Here is the search for a refractive index of 2.32, within 0.03, among 11 crystals that contain strontium. The refractive index was calculated for one candidate at a time, with r2SCAN+D3(BJ) in the unnamed plane-wave code. The candidates' band gaps, from calculations done earlier, are set out in this table:

| candidate | band gap (eV) |
|---|---|
| Ba2SrO3 (Cmcm) | 3.062 |
| Ba3SrNb2O9 (P-3m1) | 3.463 |
| SrO (P6_3/mmc) | 3.069 |
| SrMgTi2O6 (Fm-3m) | 2.389 |
| SrCa3Nb2O9 (P-3m1) | 3.507 |
| BaSr2O3 (Cmcm) | 3.186 |
| SrClF (P4/nmm) | 6.490 |
| SrPtTeO6 (P312) | 2.739 |
| BaSrTe2 (P4/mmm) | 2.021 |
| Sr2SiGeO6 (Fm-3m) | 2.226 |
| SrCa2F6 (I4/mmm) | 7.771 |

Within crystals that contain strontium, earlier results point to a lower refractive index for those with a larger band gap in most cases, so I used that as a guide.

1. The first candidate was SrCa3Nb2O9, with a refractive index of 1.93.
2. Since the result is below the target, I picked BaSrTe2, whose band gap is smaller, at 2.021 eV. It came out at 2.32.

So this is the crystal in question, and the search ended after two runs.